The electronic permittivity of HfZn2SnO6 (R3) depends on the pressure. We look for the pressure that gives 4.55, within 0.01. For this we run PBEsol calculations in VASP. The calculations can be done only at 0, 4, 8 and 16 GPa.

A first run at 0 GPa gives 4.68.

The first run sits at one end of the available settings. Its value is too high. Settings on one side remain to be tried. Next comes 4 GPa, with a result of 4.64.

By a straight line through the last two points, the target lies at about 13.0 GPa. We run at 16 GPa, the nearest setting. This gives 4.55.

The tolerance is met. The search took three runs in total.

All runs just described are gathered in the table below. Read it from top to bottom to follow the order of the work.

| pressure (GPa) | electronic relative permittivity |
|---|---|
| 0 | 4.68 |
| 4 | 4.64 |
| 16 | 4.55 |